Which of 10 crystals that contain zinc had a minimum direct gap of 4.507 eV, within 0.080 eV? The minimum direct gap was calculated for one candidate at a time with HSE06 in VASP 6.6.1. The atomic positions and cells came from an earlier relaxation with r2SCAN+rVV10. Before the search, the mean atomic mass was on hand for all candidates:

```
candidate   structure  mean atomic mass (u)
ZnSe           P4/nmm                    72
Zn2GeSn3O6       P4mm                    55
ZnPbO2           P4mm                    76
ZnMoO4         I4_1/a                    38
Zn2CdSn3O6       P4mm                    58
ZnSeO4         I4_1/a                    35
ZnSn3O4          Amm2                    61
ZnWO4          I4_1/a                    52
ZnCdPb2O4        P4mm                    82
ZnSn4S5        I4/mmm                    70
```

For crystals that contain zinc, earlier results suggested that a higher mean atomic mass usually meant a smaller minimum direct gap, so the search followed that lead.

The calculation for Zn2GeSn3O6, the first candidate, gave 2.577 eV. The value was too low, pointing to a lower mean atomic mass. The next candidate, ZnSeO4 with 35 u, gave 4.528 eV. With that result, the search had found its crystal after two runs.